## Searching point defects in crystals that contain nitrogen for a given change in volume per atom

The aim is to find, among 11 point defects in crystals that contain nitrogen, one with a change in volume per atom of 9.5 % (tolerance 0.2 %). Each candidate is calculated in turn with MACE-MPA-0 in MACE. For reference, here is the distance to the site's neighbours of every candidate, taken from earlier calculations:

| candidate | crystal structure | defect | mean distance to neighbours (Å) |
|---|---|---|---|
| B6P5N | Cm | 6.67% S | 1.970 |
| TiMoN2 | P-6m2 | 25% Nb | 2.210 |
| AlIn3Sb3N | R3m | Si-doped, +1.2% biaxial strain in the (0001) plane, cell of 32 atoms | 2.431 |
| Sc2AlInN4 | P2/m | Mn-doped, −0.5% biaxial strain in the (001) plane, cell of 32 atoms | 2.109 |
| Zr3HfN4 | Pm-3m | C-doped, cell of 32 atoms | 2.278 |
| ZrNbCN | R3m | 25% B | 2.287 |
| CrMo2N3 | P-6m2 | 25% Sb | 2.655 |
| Al2GaN3 | P3m1 | S-doped, cell of 48 atoms | 2.234 |
| Ge3N4 | Fd-3m | C-doped, cell of 28 atoms | 1.960 |
| Si2GeN4 | P1 | Ga-doped, cell of 28 atoms | 1.892 |
| WN | WC type | Cr-doped, cell of 36 atoms | 2.151 |

Previous results for point defects in crystals that contain nitrogen say that a larger distance to the site's neighbours mostly means a larger change in volume per atom, at least within this group. The search relies on that.

First candidate: C-doped Zr3HfN4, with a change in volume per atom of 0.3 %. The result is too low. CrMo2N3 with 25% Sb, whose distance to the site's neighbours is 2.655 Å and so larger, gives 9.5 %. That is close enough to 9.5 % to be within the tolerance, so this crystal is the one sought.